Among 9 crystals of space group C2/m, we seek one with a density of 3.438 g/cm³ (within 0.200 g/cm³). Candidates are calculated singly, with PBE+D3(BJ) in the unnamed code, until one meets this.

The candidates, with their known mean atomic mass, are listed in the following table.

| candidate | mean atomic mass (u) |
|---|---|
| Hg | 200.59 |
| BN | 12.41 |
| TiO2 | 26.62 |
| Mg2C3 | 16.93 |
| InSe | 96.90 |
| C | 12.01 |
| PbS | 119.63 |
| HgH4C4N2Cl2 | 27.04 |
| SnO2 | 50.24 |

Earlier results for crystals of space group C2/m show that those with a higher mean atomic mass mostly have a higher density. This guides the choice of the next candidate.

First, Mg2C3 is calculated, giving 2.632 g/cm³. Since the value falls short of the target, the next candidate should have a higher mean atomic mass. This is HgH4C4N2Cl2, at 27.04 u, which yields 3.362 g/cm³. Since this agrees with 3.438 g/cm³, the crystal sought has been found, after two runs.